# Searching crystals of three elements for a wanted minimum direct gap

Which of 12 crystals of three elements has a minimum direct gap of 2.4 eV, within 0.1 eV? I calculated the minimum direct gap for one candidate at a time, using optB88-vdW in Quantum ESPRESSO 7.5. These values rest on structures relaxed with r2SCAN. The mean atomic mass of each candidate is already known and is listed below.

\begin{tabular}{lrr}
\hline
candidate & structure & mean atomic mass (u) \\
\hline
Ag3SBr & Fmm2 & 87 \\
CdCN2 & R-3m & 38 \\
SrCN2 & R-3m & 32 \\
SrCu2O2 & I4\_1/amd & 49 \\
Zn4BeSe5 & I-4 & 67 \\
Cs2ZrCl6 & Fm-3m & 63 \\
Cs2PdCl6 & Fm-3m & 65 \\
CaCN2 & R-3m & 20 \\
MgGeN2 & R-3m & 31 \\
Cs2PdF6 & Fm-3m & 54 \\
Zn2CdS3 & Cmc2\_1 & 57 \\
BaCu2O2 & I4\_1/amd & 59 \\
\hline
\end{tabular}

Earlier results for crystals of three elements show that those with a higher mean atomic mass mostly have a smaller minimum direct gap. I used this to choose the candidates.

For CaCN2, the first candidate, the result is 4.3 eV.

Too high. I moved to a higher mean atomic mass with Zn2CdS3 (57 u), which gives 1.6 eV.

A straight line through the last two results puts the target at a mean atomic mass of about 46 u. Of those left, SrCu2O2 comes nearest (49 u), and it gives 2.0 eV.

The linear estimate from the last two results is a mean atomic mass of about 41 u. The closest remaining candidate is CdCN2, at 38 u, giving 2.3 eV.

That meets the target of 2.4 eV, and the search stops after four runs.